Screening crystals that contain germanium for effective electron mass

To find which of 15 crystals that contain germanium has an effective electron mass of 0.744 mₑ within 0.020 mₑ, candidates are calculated singly with GLLB-SC in GPAW. All calculations use crystal structures relaxed previously with r2SCAN.

Below is the band gap of each candidate, taken from earlier calculations.

```
candidate   structure  band gap (eV)
Ge5SnN8          R-3m           2.43
Si2GeSnO8          P3           6.67
GeO2           C222_1           6.53
Ba6SiGeO10      I-42m           6.00
Si8GeSn3           C2           0.65
Ga2GeS          I-42d           1.44
Si7GeC8          P3m1           3.14
Zr3Ge3N8           C2           3.41
Si2GeC          I-42d           1.04
Ge2SiN4            Cc           4.29
Si2GeSn3N8         Pm           2.71
ZrSi2GeO8        C2/m           5.88
Si5Ge7N16          P1           5.15
Si4GePbN8          Pm           3.05
HfGe5N8          R-3m           2.00
```

Among crystals that contain germanium, a larger band gap has mostly gone with a larger effective electron mass in earlier results. The search uses this to pick the next candidate. Si7GeC8 comes first and gives an effective electron mass of 0.355 mₑ. The result falls short of the target. Si2GeSnO8, whose band gap is larger at 6.67 eV, follows and gives 0.742 mₑ. This crystal satisfies the target, and no further candidates are needed.